Search among crystals that contain oxygen for a target band gap

This search looked for a band gap of 6.30 eV, within 0.20 eV, among 13 crystals that contain oxygen. The band gap was computed candidate by candidate with rev-vdW-DF2 in CP2K 2026.2. The calculations used structures relaxed beforehand with r2SCAN. The mean atomic mass of each candidate was already known and is listed below.

| candidate | structure | mean atomic mass (u) |
|---|---|---|
| Te6Br2O11 | Cmcm | 58.0 |
| Ba2CuAg3O4 | C2/m | 72.6 |
| Ba2ZrSnO6 | Fm-3m | 58.1 |
| LuNbO4 | P2/c | 55.3 |
| Zr2SiGeO8 | I-4m2 | 34.3 |
| W3MoO12 | Pmm2 | 52.5 |
| LaHfNO2 | Pmma | 72.7 |
| Ba2ZrTiO6 | P4/mmm | 51.0 |
| Sr3Zr2HfO9 | P4/mmm | 51.2 |
| Al2O3 | R-3c | 20.4 |
| Na2MoO4 | spinel | 29.4 |
| Ba2ScNbO6 | P4/mmm | 50.9 |
| Si2SnO6 | C222 | 30.1 |

Earlier data on crystals that contain oxygen linked a higher mean atomic mass with a smaller band gap in most cases. This relation, limited to crystals that contain oxygen, directed the search.

The first calculation, for Si2SnO6, returned 3.40 eV.

Since the value fell short of the target, Al2O3 was chosen for its lower mean atomic mass of 20.4 u. Its result was 6.27 eV.

This was the crystal sought, and the search for 6.30 eV ended after two runs.